Which of the 9 crystals that contain indium reaches a formation energy of −0.166 eV/atom, within 0.040 eV/atom? To answer this, PBEsol calculations in the unnamed code are run for one candidate at a time. The table below lists the volume per atom for each candidate, taken from earlier calculations.

| candidate | volume per atom (Å³) |
|---|---|
| GaIn3Te4 (P-1) | 28.06 |
| Al3InAs3P (Pm) | 23.39 |
| InBSb2 (P3m1) | 25.25 |
| Y2ScInN4 (C2/m) | 13.07 |
| GaIn7Sb7As (Cm) | 32.96 |
| YScGaInN4 (R-3m) | 11.84 |
| Al3GaIn2N6 (P3m1) | 12.22 |
| YAlInN3 (P3m1) | 11.74 |
| K2GaInS4 (I-4) | 26.54 |

Among crystals that contain indium, a larger volume per atom has mostly gone with a higher formation energy in earlier results. The choice of candidates follows this trend.

The first candidate is K2GaInS4, with a formation energy of −0.983 eV/atom. Too low. Next comes GaIn7Sb7As, whose volume per atom is larger, at 32.96 Å³, and its result is −0.084 eV/atom. This is too high, so a crystal with a smaller volume per atom is next: GaIn3Te4, with 28.06 Å³. It gives −0.265 eV/atom. Based on the results so far and the selection rule, the crystal sought should have a volume per atom between 28.06 Å³ and 32.96 Å³. None of the candidates not yet tried lies there, so the search closes after three runs without a match. The closest computed value belonged to GaIn7Sb7As: −0.084 eV/atom.